This search uses MACE-MPA-0 in MACE to calculate the Debye temperature of 12 crystals that contain zinc, one at a time, until one comes to 105 K within 10 K.

Here is the mean atomic mass of every candidate, which is known beforehand.

```
candidate,structure,mean atomic mass (u)
Zn3CoF8,C2/m,33.9
MgZnCdHgSe4,Pm,89.8
ZnCdSiGeO6,Pc,37.4
MgZnBi4O12,Pm,62.1
Zn4Cd3CuO8,Cm,49.4
MgZn3Se4,Cm,67.0
MgZnSe2,P3m1,61.9
ZnFe2Co4Si,P4/mmm,55.1
LiZnGa2,P2/m,52.9
CaZnO2,P3m1,34.4
ZnSiBi2,P4/mmm,127.9
BaZn2AsP,P3m1,74.8
```

Earlier results for crystals that contain zinc show that those with a higher mean atomic mass mostly have a lower Debye temperature, which helps guide the choice.

First up is ZnCdSiGeO6, which gives 627 K.

That is too high, so a crystal with a higher mean atomic mass is next: ZnSiBi2, whose mean atomic mass is 127.9 u. It gives 101 K.

This is the crystal we were looking for, found after two runs.